Sought is the strain along [001] under uniaxial stress at which Ti2V2Si3Ge (Pmm2) has a volume per atom of 13.67 Å³, within 0.01 Å³. Calculations with PBEsol in Quantum ESPRESSO are used. Only -3, -1.5, 0, +1.5 and +3 % are supported as settings for new runs.

The calculation at 0 % yields 13.72 Å³. It is known that stretching a crystal usually gives it more volume. With the current value too high, −3 % was therefore chosen next, and 13.62 Å³ was obtained. Linear estimation from the last two runs gives about −1.5 %. The run is made at −1.5 %, the closest available, with the result 13.67 Å³. This is within the tolerance, and the search ends.